## The pressure at which ZrRuSi (P-62m) reaches a set lattice parameter a

Runs with PBEsol in Quantum ESPRESSO 7.5 are used to find the pressure at which ZrRuSi (P-62m) reaches a lattice parameter a of 6.6451 Å. A deviation of up to 0.0050 Å is accepted. Calculations are available only at 0, 3, 6 and 12 GPa.

The search starts at 3 GPa. The result is 6.6145 Å. A result that is too low calls for a change of setting. The change is chosen because pressure usually shortens the lattice parameters. 0 GPa is taken next. It yields 6.6429 Å. This is within the tolerance. The search ends here.